**Search among crystals that contain nitrogen for a given longitudinal speed of sound**

Search among 12 crystals that contain nitrogen for a longitudinal speed of sound of 7.977 km/s, tolerance 0.200 km/s. Each candidate run separately with r2SCAN in VASP. Volume per atom of the candidates, from earlier calculations:

| candidate | volume per atom (Å³) |
|---|---|
| TiAlN2 (P4/mmm) | 9.0 |
| MgZrN2 (P3m1) | 12.7 |
| GaAlN2 (P-4m2) | 10.9 |
| HfN (rock salt) | 11.5 |
| InAlN2 (P-4m2) | 12.8 |
| PaN (NiAs type) | 15.3 |
| Ge2SiN4 (spinel) | 9.4 |
| In2PN (Pmc2_1) | 20.2 |
| Ga3AlN4 (P-43m) | 11.2 |
| Ga3InN4 (Cm) | 12.4 |
| TiMoN2 (Pmm2) | 9.8 |
| ScAlGaN3 (P3m1) | 9.7 |

Among crystals that contain nitrogen, earlier results link a larger volume per atom to a lower longitudinal speed of sound in most cases. The choice follows this.

First calculation, MgZrN2: 7.698 km/s.

Under target, so smaller volume per atom next. Candidate Ga3InN4, volume per atom 12.4 Å³. Result: 6.876 km/s.

Ga3InN4 moved away from the target, against the rule of thumb. So volume per atom is not all that counts. Search continues. Under target, so smaller volume per atom next. Candidate GaAlN2, volume per atom 10.9 Å³. Result: 8.706 km/s.

Linear estimate for volume per atom: 11.5 Å³. HfN is closest among those left, with 11.5 Å³. Value 6.089 km/s.

This is below the target, so a crystal with a smaller volume per atom is next: Ga3AlN4, with 11.2 Å³. It gives 8.083 km/s.

Result for Ga3AlN4 is 8.083 km/s, close enough to 7.977 km/s. Search ends after five runs.